**Matching a required band gap across crystals of space group Pm that contain nitrogen**

To determine which of 12 crystals of space group Pm that contain nitrogen has a band gap of 4.237 eV (tolerance 0.080 eV), successive PBE calculations were performed in GPAW 26.7.0, one candidate at a time.

Below, the candidates are listed together with their previously known mean atomic mass.

| candidate | mean atomic mass (u) |
|---|---|
| Sn2CN4 | 44 |
| Hf5GeN8 | 77 |
| Si3GeSnPbN8 | 42 |
| Zr3HfSi2N8 | 44 |
| ZrHfSi2Ge2N8 | 42 |
| AlGaIn2N4 | 48 |
| Y4Sc2InBN8 | 43 |
| Al3BN4 | 18 |
| Si5PbN8 | 33 |
| SiGe4SnN8 | 39 |
| Ga3InAs2N2 | 63 |
| HfTiMoN3 | 61 |

The selection relied on a trend seen in earlier results for crystals of space group Pm that contain nitrogen, in which a higher mean atomic mass usually accompanies a smaller band gap.

The search started with Si5PbN8, yielding 1.549 eV.

To raise the value, a candidate with a lower mean atomic mass was selected. Al3BN4, with 18 u, gave 4.184 eV.

As the value lies within the tolerance, this is the crystal sought, found after two runs.